### Selecting one of the crystals of space group C2/m by its formation energy

Which of 9 crystals of space group C2/m has a formation energy of -0.3433 eV/atom, within 0.0600 eV/atom? Candidates are calculated one at a time with SevenNet-l3i5 in SevenNet.

The mean atomic mass is available for all candidates and appears in the following table.

| candidate | mean atomic mass (u) |
|---|---|
| In2Ge2O7 | 44.3 |
| Sc5Al2N7 | 26.9 |
| Cd4PbTe5 | 129.5 |
| Zr3CN2 | 52.3 |
| La3Se4Br | 101.6 |
| Sr2ZrHfN4 | 62.6 |
| Mg2SiGeO6 | 24.5 |
| MgHf4Pt | 155.6 |
| HfRuSn2O6 | 61.3 |

The choice of candidates is guided by earlier results for crystals of space group C2/m. In these, the formation energy is mostly higher when the mean atomic mass is higher.

1. The first candidate is In2Ge2O7, with a formation energy of -1.6320 eV/atom.
2. The value lies below the target. The next choice is Cd4PbTe5, with a higher mean atomic mass of 129.5 u. It gives -0.3190 eV/atom.

The result agrees with the target of -0.3433 eV/atom within the tolerance. This crystal is the one looked for.